Among 11 films with (100) faces, the search looks for an electron affinity of 3.422 eV, allowing 0.100 eV. Each candidate is calculated separately with LDA in GPAW 26.7.0. Before these calculations, all structures had been relaxed with PBE.

Known values of the band gap, from previous calculations, for all candidates:

| candidate | crystal structure | film | band gap (eV) |
|---|---|---|---|
| Te5Se(100) | C2 | 17.5 Å | 0.310 |
| SiSn(100) | Pmm2 | 6.4 Å, H-capped | 1.281 |
| LiP5(100) | Pna2_1 | 15.7 Å | 0.683 |
| SiGeO4(100) | Cmmm | 6.1 Å | 3.006 |
| Ga2InAsP2(100) | – | 8 Å, As at the surface | 1.209 |
| AlGa4P5(100) | Imm2 | 7.8 Å | 1.300 |
| VAlO4(100) | I-4m2 | 5.5 Å | 0.734 |
| BaClF(100) | P4/nmm | 4.4 Å | 5.437 |
| Al2O3(100) | C2/m | 11.6 Å | 4.266 |
| CuAgAs2S2(100) | Pmn2_1 | 5.8 Å | 0.996 |
| ZrO2(100) | P4_2/nmc | 9.1 Å | 2.703 |

The choice of the next candidate follows a trend from earlier results for films with (100) faces: where the band gap is larger, the electron affinity is mostly smaller.

Run 1: Te5Se(100), with an electron affinity of 4.777 eV.

Too high. A crystal with a larger band gap is chosen, ZrO2(100) (2.703 eV), and gives 2.861 eV.

The value is too low. The candidate SiSn(100) has a smaller band gap, 1.281 eV, and its result is 3.429 eV.

This crystal is the one sought, and the search stops after three runs.